## Sc12MnCoTe4 (P-62m): choosing the pressure to obtain a given change in volume per atom

To find the pressure that brings the change in volume per atom of Sc12MnCoTe4 (P-62m) to -4.6 % within 0.3 %, a series of PBEsol calculations was run in Quantum ESPRESSO. Calculations are, however, available only at 2, 4, 6 and 8 GPa, so the answer must be drawn from these settings alone.

The first run, at 8 GPa, gives -8.1 %. 4 GPa is taken next, because the first run, made at the outermost setting, returned a value that was too low and so left only one direction open. The value at 4 GPa is -4.5 %. This agrees with the target of -4.6 % to within the tolerance, and the search ends after two runs. Interpolation indicates that exactly -4.6 % lies at about 4.11 GPa.